**Solution: tuning the work function of Hf4N3 (I4/mmm) through the thickness of a film with (100) faces**

Here I determine the thickness of a film with (100) faces at which Hf4N3 (I4/mmm) reaches a work function of 2.36 eV, within 0.01 eV, by calculation with PBEsol in SIESTA. I did not relax the structures again, as this had been done beforehand with PBE. For the calculations, I am limited to 4.5, 6.8, 9.1 and 11.3 Å.

I start at 6.8 Å, which gives 2.45 eV. Too high. I need a second run to see which way to move, and at 11.3 Å I obtain 2.51 eV. Since the last step went the wrong way, I reverse and calculate at 4.5 Å. The result is 2.36 eV. This satisfies the tolerance, so no further run is needed.